I looked for the biaxial strain in the (001) plane at which the density of LaNbSi2O8 (I-4m2) reaches 4.573 g/cm³, within 0.008 g/cm³, by calculating it with PBE in GPAW. Only 0, +0.75, +1.5 and +2.25 % can be used as settings.

The first run, at 0 %, gives 4.723 g/cm³. I found the value to be too high. As stretching a crystal usually lowers its density, the next setting to try was +1.5 %, and it gave 4.621 g/cm³. A linear estimate from the last two points gives about +2.21 %, so I chose the nearest available setting, +2.25 %. This yields 4.569 g/cm³. This falls within the tolerance, which ends the search after three runs.